For GaCd2AgS4 (I-42m), we are looking for the share of S replaced by Se that gives a band gap of 2.40 eV within 0.04 eV. Each run is a HISS calculation in the unnamed code. All geometries come from an earlier relaxation with r2SCAN. Runs are only possible at 0, 25, 50, 75 and 100 %.

At 100 %, the starting point, the result is 1.81 eV. A value that is too low from the very end of the range narrows things down to one side. Our next run therefore used 75 %, and it returned 2.00 eV. Following a straight line through the last two runs, the target should be near 22 %. At 25 %, the nearest setting available, we get 2.39 eV. With that inside the tolerance, we can stop. The search used three runs altogether.